Using the unnamed code with PBE, we search for the biaxial strain in the (100) plane at which Co4NiRh2 (Imm2) has a mean nearest-neighbour distance of 2.457 Å, to within 0.004 Å. Runs can be done at -2.4, -1.6, -0.8 and 0 %, but not at any setting in between or beyond.

We start at 0 % and get 2.467 Å.

Physics helps here: stretching a crystal usually moves its atoms apart. As the current value is too high, we move to -0.8 %. The result is 2.449 Å.

The target of 2.457 Å sits between the results of two neighbouring settings, -0.8 % and 0 %, but neither result is close enough. -0.8 % is the nearer of the two, with 2.449 Å. Joining the two results with a straight line gives an estimate of about -0.44 %.